For Al2RhIr (P4/mmm), the biaxial strain in the (001) plane is sought at which the density equals 10.650 g/cm³ within a tolerance of 0.020 g/cm³. The calculations are done with revTPSS in VASP 6.6.1. A run may be performed at each of the settings -1, 0, +1 and +2 %, but at no other setting.

A first run is made at 0 %. It gives 10.921 g/cm³. The current value is too high. It is known that stretching a crystal usually lowers its density, so the search continues with +2 %, which yields 10.662 g/cm³. This result is acceptable within the tolerance, which ends the search.